A value of the biaxial strain in the (001) plane is sought for which AlP (zinc blende) has a volume per atom of 21.3 Å³, within 0.1 Å³. The volume per atom is calculated with TPSS using VASP. Only the settings -1.5, 0, +1.5 and +3 % can be used for runs.

At 0 %, a value of 20.7 Å³ is obtained. Because stretching a crystal usually gives it more volume, a value that is too low indicates on which side the search should continue. Accordingly, +3 % is tried next, and 21.3 Å³ is obtained. The target of 21.3 Å³ is thus reached within the tolerance, and the search ends here.